## Finding the biaxial strain in the (0001) plane that gives GaBP2 (R3m) a chosen density

In this example, the question is at which biaxial strain in the (0001) plane the density of GaBP2 (R3m) reaches 3.78 g/cm³, within 0.02 g/cm³. To answer it, we run calculations with r2SCAN in VASP 6.6.1. For this question, the allowed settings are -4.5, -3, -1.5 and 0 %. A run at any other setting is not possible.

The first calculation, at −3 %, gives 3.94 g/cm³. So far the value is too high. Since stretching a crystal usually lowers its density, the next setting should lie on the side this points to, so we try −1.5 %. It gives 3.84 g/cm³.

Using a straight line through the two latest results, the estimate is about −0.6 %. The closest setting we can use is 0 %, and it yields 3.74 g/cm³. At the end we have to accept that no setting fits. The target, 3.78 g/cm³, falls between the results for the neighbouring settings −1.5 % and 0 %, and neither is within the tolerance. Closest is 0 %, at 3.74 g/cm³. If we join the two results with a straight line, it crosses the target at about −0.6 %.